### Solution: picking one of the crystals that contain tin with a set volume per atom

The task is to find, among 12 crystals that contain tin, one with a volume per atom of 13.535 Å³ within 0.300 Å³. Each candidate is calculated in turn with MACE-MPA-0 in MACE 0.3.16. Known in advance is the mean atomic mass of every candidate:

| candidate | structure | mean atomic mass (u) |
|---|---|---|
| HfSiGe3SnN8 | Pm | 46.8 |
| MgZn2SnO4 | Pm | 42.2 |
| HfSnO4 | P2_12_12 | 60.2 |
| YMn6Ge2Sn4 | P6/mmm | 79.9 |
| Mn2CdFe4Sn | R-3m | 70.5 |
| NiSnSb | half-Heusler | 99.7 |
| Sr2SnPbO6 | I4/m | 59.7 |
| SiSn3O8 | C2 | 42.7 |
| SnSiO4 | P-42_1m | 35.1 |
| ZnCdSnO3 | Imm2 | 57.4 |
| HfSnO4 | P4/mmm | 60.2 |
| Ti12TlSnPb2 | P-6m2 | 82.0 |

Since earlier results for crystals that contain tin mostly pair a higher mean atomic mass with a larger volume per atom, this trend directs the search. Candidate one, ZnCdSnO3, has a volume per atom of 16.040 Å³. Too high. Next is SiSn3O8, chosen for its lower mean atomic mass of 42.7 u, and it gives 13.410 Å³. Since this result meets the target within the tolerance, this crystal is the answer.